# Tuning the volume per atom of WS2 (R3m) by strain along [1-100] under uniaxial stress

Which strain along [1-100] under uniaxial stress gives WS2 (R3m) a volume per atom of 18.19 Å³? The tolerance is 0.02 Å³. Runs with r2SCAN+D3(BJ) in VASP settle this. Each run must use one of the settings -1.2, 0, +1.2 and +2.4 %.

Starting at -1.2 % gives a value of 17.83 Å³. The value so far is too low. It is known that stretching a crystal usually gives it more volume. The next setting is chosen on the side this points to. That setting is +1.2 %. It gives 18.08 Å³. By a linear estimate, the target lies near +2.3 %. The next run uses +2.4 %, which is nearest. It gives 18.20 Å³. This lies within the tolerance, and the search ends.